A set ionisation energy sought among films with (100) faces

Of 12 films with (100) faces, one was sought with an ionisation energy of 7.239 eV, within 0.200 eV. The ionisation energy was calculated candidate by candidate, using PBEsol in Quantum ESPRESSO 7.5.

Values of band gap from earlier calculations, one per candidate:

| candidate | crystal structure | film | band gap (eV) |
|---|---|---|---|
| Al2Ga2InAs5(100) | I-4m2 | 8.1 Å | 0.87 |
| CsRbSe(100) | P4/nmm | 5.7 Å | 1.62 |
| MgHg4S5(100) | I-4m2 | 6.2 Å | 0.83 |
| Al2O3(100) | C2/m | 11.5 Å | 4.39 |
| LaZnSbO(100) | P4/nmm | 4.2 Å | 0.53 |
| HfSnO4(100) | Cmmm | 13.5 Å | 1.48 |
| KH2N(100) | P4_2/ncm | 12.4 Å | 2.07 |
| MgZnHg3Te5(100) | Imm2 | 9.1 Å | 0.98 |
| TiO2(100) | Pbcn | 9.1 Å | 2.43 |
| RbAuO2(100) | Cmcm | 7.1 Å | 0.80 |
| NaNO2(100) | Imm2 | 8.9 Å | 2.23 |
| Li2SnO3(100) | Cmc2_1 | 10.1 Å | 2.33 |

Among films with (100) faces, a larger band gap had mostly gone with a higher ionisation energy in earlier results. The search was steered by this.

The search began with RbAuO2(100). Result: 3.741 eV. Result too low. Moved to a larger band gap with TiO2(100) (2.43 eV): 7.789 eV. From a straight line through the last two points, the target lay at a band gap of about 2.21 eV. NaNO2(100), at 2.23 eV, was the closest match left, and it gave 5.391 eV. Since the value was too low, the next candidate needed a larger band gap. Li2SnO3(100), at 2.33 eV, was run and gave 6.197 eV. The search ended without a match. The results so far and the rule guiding the search indicated that the wanted crystal should have a band gap between 2.33 eV and 2.43 eV, but none of the untried candidates fell in that range. The closest result was that of TiO2(100), at 7.789 eV.